At which biaxial strain in the (0001) plane does PbSbAsO6 (P312) attain a minimum direct gap of 2.62 eV within 0.04 eV? I address this question with PBEsol in Quantum ESPRESSO. The settings available to me were -2.4, -1.2, 0, +1.2 and +2.4 %, and I have no results in between.

At 0 %, the first calculation yields 2.37 eV. Since the result is too low and one run does not indicate the direction, I add a run at -2.4 %, which gives 2.73 eV. A linear estimate from the last two points gives about -1.7 %. I therefore run at -1.2 %, the nearest available setting, and get 2.55 eV. I could not find a setting that reaches 2.62 eV within the tolerance. The neighbouring settings -2.4 % and -1.2 % bracket the target, yet both miss it. I report -1.2 % as the closest, at 2.55 eV, and a straight line between the two results crosses the target at roughly -1.7 %.